Finding the strain along [001] under uniaxial stress at which Si5Ge (Imm2) reaches a target band gap

At which strain along [001] under uniaxial stress does the band gap of Si5Ge (Imm2) reach 1.05 eV, within 0.01 eV? We answer this with HSE06@PBE calculations in GPAW. The atomic positions and cells had been relaxed with PBEsol before these runs. The choice is limited to 0, +1, +2 and +3 %. A run at a setting in between is not possible.

The first run, at 0 %, gives 1.11 eV. The first setting lies at the end of the range. Its value is too high. So the search continues on the one side that is left, with +2 %. This gives 0.98 eV.

The linear estimate from the last two runs is about +0.9 %. The closest setting we can use is +1 %. There the result is 1.05 eV. The result lies within the tolerance of the target value. We stop.